### The lattice thermal conductivity at 300 K of crystals of space group P-6m2: a search for a given value

The question was which of 8 crystals of space group P-6m2 had a lattice thermal conductivity at 300 K of 28 W/(m K), within 1 W/(m K). The lattice thermal conductivity at 300 K was calculated for one candidate at a time with PBEsol in VASP. The transverse speed of sound of each candidate was already known from earlier calculations and is listed below.

```
candidate  transverse speed of sound (km/s)
LaScO3                                2.980
MgZnO2                                3.391
CsZnSb                                1.862
CsZnAs                                2.064
BaLiAs                                2.300
ScGaIn2O6                             3.332
BaLiBi                                1.819
LaLuO3                                2.534
```

Among crystals of space group P-6m2, earlier results had shown that a higher transverse speed of sound was mostly accompanied by a higher lattice thermal conductivity at 300 K. I used this to choose the next candidate. The calculation for LaLuO3, the first candidate, gave 11 W/(m K). To bring the value up, the search moved to a higher transverse speed of sound: MgZnO2, with 3.391 km/s, gave 28 W/(m K). It was thus the crystal the search had aimed at, and no further candidates were examined.